Which of 8 crystals that contain scandium reaches a density of 3.547 g/cm³, within 0.100 g/cm³? Each candidate is calculated in turn with PBE in VASP. For all candidates, the mean atomic mass is known in advance:

| candidate | structure | mean atomic mass (u) |
|---|---|---|
| ScAlBr4Cl2 | P-1 | 58 |
| YScGa4N6 | Cm | 41 |
| Sc2GaPt | Heusler | 89 |
| Y2Sc3AlIn2N8 | Pmm2 | 43 |
| MgSc2Si2O8 | P-3c1 | 23 |
| Sc2BC2 | I4/mmm | 25 |
| ScAl2Ga2In3O12 | R3 | 39 |
| Sc3GaIn2N6 | P31m | 43 |

In crystals that contain scandium, as earlier results show, the density mostly rises with the mean atomic mass, being higher where the mean atomic mass is higher, and the choice follows this.

1. Starting with Sc3GaIn2N6, the result is 4.941 g/cm³.
2. Since the result is too high, Sc2BC2 is taken next, with its lower mean atomic mass of 25 u. It gives 3.475 g/cm³.

This is the crystal in question, and no further candidates need be examined.